Screening crystals that contain cadmium for a target minimum direct gap

Calculations with PBE in GPAW are made one candidate at a time to find which of 10 crystals that contain cadmium has a minimum direct gap of 0.18 eV, within 0.04 eV. The geometries used here had been relaxed with r2SCAN.

For every candidate, the mean atomic mass is known in advance, as listed here.

| candidate | structure | mean atomic mass (u) |
|---|---|---|
| Mg2Zn3CdO6 | Cm | 38 |
| Cd5Te3Se2 | Cm | 110 |
| Cd2TeSe | P3m1 | 108 |
| Zn2CdHgS4 | Cm | 72 |
| Cd6TeSe5 | Cm | 100 |
| Cd2Sn3O8 | C2/m | 55 |
| CsCdBr3 | cubic perovskite | 97 |
| Zn4CdSe4S | Imm2 | 72 |
| Cd4HgTe5 | I-4 | 129 |
| CdHgS2 | Pmn2_1 | 94 |

The choice of candidates follows a trend seen in earlier results for crystals that contain cadmium, where a higher mean atomic mass mostly goes with a smaller minimum direct gap.

1. For Zn2CdHgS4, the first candidate, the minimum direct gap comes out as 0.86 eV.
2. Since the value exceeds the target, a crystal with a higher mean atomic mass is chosen next. This is Cd2TeSe, at 108 u, which gives 0.19 eV.

This lies inside the tolerance, which identifies this crystal as the one sought.